Screening crystals that contain nickel for a target transverse speed of sound

The task is to find which of 10 crystals that contain nickel has a transverse speed of sound of 3.08 km/s, within 0.04 km/s. The transverse speed of sound is calculated for one candidate at a time with PET-OMat-S in UPET.

For all candidates, the mean atomic mass is known beforehand:

```
candidate    structure  mean atomic mass (u)
Sc5NiAg4        P4/mmm                 71.50
Ni3PdPt4          P4mm                132.85
Mn5Ni4Pt3           Pm                 91.23
Ni2Ir2Si3Ge         Pm                 82.34
Zn3GaNi3Pb        Amm2                 81.14
NiAgRu2           R-3m                 92.18
MnNiPt            P3m1                102.90
MnFe2Ni8Pt        P4mm                 69.27
FeCo2NiB4         Amm2                 34.46
FeNi            P4/mmm                 57.27
```

The choice of candidate follows a trend from earlier results for crystals that contain nickel: where the mean atomic mass is higher, the transverse speed of sound is mostly lower. Calculation of MnNiPt comes first and gives 2.08 km/s. Too low. The next candidate, MnFe2Ni8Pt, has a lower mean atomic mass of 69.27 u and gives 3.08 km/s. This crystal is the one that was looked for, and the search ends after two runs.